The task is to find the biaxial strain in the (0001) plane at which CdGeO3 (R-3c) has a minimum direct gap of 1.607 eV. A result within 0.030 eV counts. We use r2SCAN in VASP. The available settings are -2, -1, 0, +1 and +2 %. No values in between can be computed here.

First try: −2 %. This gives 1.999 eV. The first run sat at the edge of the available settings. Its result was too high, so every remaining candidate lies on one side. We try −1 % and get 1.874 eV. Draw a straight line through the last two runs. It reaches the target at about +1.1 %. The nearest available setting is +1 %. It gives 1.587 eV. That is within the tolerance, so the search ends.